## Finding the pressure that gives TaVO5 (Pm) a chosen lattice parameter b

Which pressure gives TaVO5 (Pm) a lattice parameter b of 3.6037 Å, within 0.0040 Å? Runs with PBEsol in VASP 6.6.1 settle it. The search is limited to 0, 1.5, 3, 4.5 and 6 GPa, as runs at other settings are not possible.

The first run, at 0 GPa, gives 3.6358 Å. The current value is too high. It is known that pressure usually shortens the lattice parameters. This points to 3 GPa, and the run there gives 3.6035 Å.

This is within the tolerance of the target, so the search ends. By interpolation, 3.6037 Å itself corresponds to about 2.98 GPa.